For MgTe (wurtzite), find the share of Te replaced by Se that gives a volume per atom of 26.151 Å³, within 0.400 Å³. Method PBEsol, program GPAW 26.7.0. The settings are limited to 0, 16.7, 66.7, 83.3 and 100 %.

Run 1, at 0 %, gives 33.330 Å³.

Too high at the first run, which used the outermost setting. The next run therefore uses 16.7 % and gives 32.006 Å³.

The last two points, joined by a straight line, give about 91 %. Closest available is 83.3 %, giving 27.217 Å³.

A straight line through the last two results points to about 98 %. 100 % is the nearest setting and gives 26.145 Å³.

That meets the target of 26.151 Å³ within tolerance after four runs. Search complete.